## A search among crystals that contain sulfur for a specified mean nearest-neighbour distance

Among 11 crystals that contain sulfur, a crystal with a mean nearest-neighbour distance of 2.67 Å, within 0.03 Å, is sought. The candidates are calculated individually with r2SCAN in the unnamed code. The candidates and their mean atomic mass, which is already known, are given below.

\begin{tabular}{lrr}
\hline
candidate & structure & mean atomic mass (u) \\
\hline
Pb5SeS4 & C2/m & 124.3 \\
La2S3 & P-3m1 & 74.8 \\
SnPb3Se2S2 & Pmmm & 120.3 \\
NbS & WC type & 62.5 \\
LaHS & P4/nmm & 57.3 \\
Zn6Se5S & R3 & 68.3 \\
La2TaNbS8 & C2 & 67.3 \\
SrS3 & Aea2 & 46.0 \\
AgAsSeS & R3m & 73.5 \\
MgMnCu4Si2S8 & Pm & 40.4 \\
MgZnGaAgS4 & I-4 & 49.4 \\
\hline
\end{tabular}

Among crystals that contain sulfur, a higher mean atomic mass has in earlier results mostly gone together with a larger mean nearest-neighbour distance. The search makes use of this tendency.

The first result, for MgZnGaAgS4, is 2.34 Å.

The value lies below the target. Moving to a higher mean atomic mass, the next choice is AgAsSeS (mean atomic mass: 73.5 u), with the result 2.67 Å.

This candidate satisfies the target within the tolerance, which completes the search after two runs.